Target ionisation energy within a set of films that contain tellurium

Which of 10 films that contain tellurium has an ionisation energy of 4.86 eV, within 0.04 eV? We calculate the ionisation energy for one candidate at a time, with PBEsol in VASP.

The table lists the band gap of each candidate as obtained in earlier calculations.

| candidate | crystal structure | film | band gap (eV) |
|---|---|---|---|
| Ru2Te3Se(010) | – | 13 Å, Se at the surface | 0.22 |
| K2BiSbTe4(010) | C2/m | 4.5 Å | 1.48 |
| Cd2Pb3Te5(100) | C2/m | 12.8 Å | 0.66 |
| MgCd4Te2Se3(11-20) | R3m | 4.4 Å | 2.10 |
| ZnHg4Te4Se(11-20) | R3m | 9.0 Å | 0.74 |
| Zn3Te2S(11-20) | P3m1 | 6.2 Å | 1.70 |
| Zn2HgTe2Se(100) | Imm2 | 8.6 Å | 1.13 |
| Ge2SnPb3Te6(110) | – | 10 Å, Ge at the surface | 0.37 |
| BeCd4Te3Se2(010) | Cm | 4.3 Å | 2.14 |
| KAlTe2(101) | I4/mcm | 8.0 Å | 1.97 |

Earlier results show that for films that contain tellurium the band gap and the ionisation energy mostly rise together: a larger band gap, a higher ionisation energy. The choice follows this rule.

The first candidate is Ge2SnPb3Te6(110), with an ionisation energy of 4.57 eV.

The value falls short, so we choose a larger band gap. ZnHg4Te4Se(11-20), with 0.74 eV, gives 5.03 eV.

A straight line through the last two results meets the target at a band gap of about 0.60 eV, so we calculate Cd2Pb3Te5(100), the nearest remaining at 0.66 eV, and get 4.88 eV.

The target of 4.86 eV is met, and the search ends with this crystal.